### Setting biaxial strain in the (0001) plane so that Ta2Zn4O9 (P-3c1) has the wanted minimum direct gap

Question: at which biaxial strain in the (0001) plane does the minimum direct gap of Ta2Zn4O9 (P-3c1) reach 3.155 eV, within 0.010 eV? Answered with LDA calculations in VASP. Calculations can be done at -1.5, -1, -0.5 and 0 % only.

Starting at 0 %, the result is 3.004 eV.

With the first run at one end of the range and its value too low, there is only one direction left to search. -0.5 % comes next and yields 3.079 eV.

A straight line through the last two runs reaches the target at about -1.01 %. Nearest available setting: -1 %, giving 3.154 eV.

This is within the tolerance, so the search ends.